Which of 16 crystals that contain copper has a longitudinal speed of sound of 5.0 km/s, within 0.1 km/s? We calculate the longitudinal speed of sound with PET-MAD-S 1.6 in UPET, one candidate at a time. Each candidate comes with a known mean atomic mass, listed here:

```
candidate       structure  mean atomic mass (u)
ScCu2IN2            P-6m2                  54.5
RbKCu6S4               Cm                  52.8
Cu3Rh          Cu3Au type                  73.4
CuAg3Br4            P-43m                  88.3
Cu4TeSeS2            P3m1                  65.6
Cu2AgSbSe4          I-42m                  84.1
Zn2Cu3               R-3m                  64.3
TiCu4Ir             F-43m                  82.4
ZnCdCu4Ge2Te8          C2                  99.9
CuAgSn                R3m                  96.7
Cu3Au2PdSn6            R3                 116.9
Cu5Mo              P6_322                  68.9
AlTlCu2SeS3            P1                  66.7
TaCu3As2I2           Cmm2                  96.9
CuAsN2              I-42d                  41.6
Cu2HgSiSeS3            Cm                  66.4
```

We can lean on earlier results for crystals that contain copper. In those, crystals with a higher mean atomic mass mostly had a lower longitudinal speed of sound. The choice follows this trend.

Our first calculation is for CuAg3Br4. It gives 2.8 km/s.

Too low. The next candidate should have a lower mean atomic mass. We choose CuAsN2, whose mean atomic mass is 41.6 u, and get 6.5 km/s.

From the last two results, a straight line points to a mean atomic mass of roughly 60.5 u. We take Zn2Cu3, with 64.3 u, as the closest. It gives 4.0 km/s.

Draw a straight line through the last two results. It reaches the target near a mean atomic mass of 55.2 u. The closest remaining candidate is ScCu2IN2 (54.5 u), and it gives 5.0 km/s.

That is close enough to 5.0 km/s. This crystal is the one we wanted.